Finding a crystal with the wanted minimum direct gap among crystals of space group R3m

The target was a minimum direct gap of 0.49 eV, within 0.08 eV, and the candidates were 8 crystals of space group R3m. I calculated them one at a time with SOGGA in VASP.

For each candidate, the volume per atom from earlier calculations is shown in the table.

| candidate | volume per atom (Å³) |
|---|---|
| Zn3BeSeS3 | 18.42 |
| Zn3CdSeS3 | 21.08 |
| ZnHg2PbTe4 | 34.82 |
| SiC | 10.30 |
| MgZn3SeS3 | 20.61 |
| Zn3HgSeS3 | 21.19 |
| Mg2Zn3TeSe4 | 24.81 |
| MgHg2PbTe4 | 36.48 |

I relied on a trend seen in earlier results for crystals of space group R3m: a larger volume per atom mostly came with a smaller minimum direct gap.

The first candidate was MgZn3SeS3, and its minimum direct gap came out as 2.00 eV.

That was too high, so I took a crystal with a larger volume per atom next: ZnHg2PbTe4, with a volume per atom of 34.82 Å³. It gave 0.31 eV.

Since the value was too low, I went for Mg2Zn3TeSe4, with a smaller volume per atom of 24.81 Å³. It came out at 0.49 eV.

That matched the target of 0.49 eV within the tolerance, which made this crystal the answer.